Finding the right share of Ni replaced by Pd for a chosen lattice parameter a in ZrNiSn (half-Heusler)

The question here is which share of Ni replaced by Pd brings the lattice parameter a of ZrNiSn (half-Heusler) to 6.121 Å, within 0.010 Å. We answer it with r2SCAN calculations in the unnamed plane-wave code. The possible settings are 0, 25, 50, 75 and 100 %. Runs at other values are not an option.

To begin with, a run at 100 % gives 6.357 Å. The opening run sat at one end of the range of settings, and its value was too high. With only one direction left to explore, we move to 50 %, which produces 6.241 Å. That step went the right way but not far enough, so the next run is at 25 %, further on. It gives 6.179 Å. A straight line through the last two runs reaches the target at about 2 %. The nearest available setting is 0 %, which gives 6.114 Å. With this result inside the tolerance, the search is complete after four runs.